### Search over strain along [1-100] under uniaxial stress for a given mean nearest-neighbour distance of Cu3Ag3Sn2 (P-6m2)

Aim: find the strain along [1-100] under uniaxial stress at which the mean nearest-neighbour distance of Cu3Ag3Sn2 (P-6m2) reaches 2.7938 Å, within 0.0007 Å. Calculations with r2SCAN in VASP answer this. Only the settings -2.4, -1.2, 0, +1.2 and +2.4 % can be computed.

At 0 %, the first run gives 2.7910 Å.

The value so far is too low. A second run follows at −2.4 %, to see which way to go. Result: 2.7943 Å. This is within the tolerance. The search ends.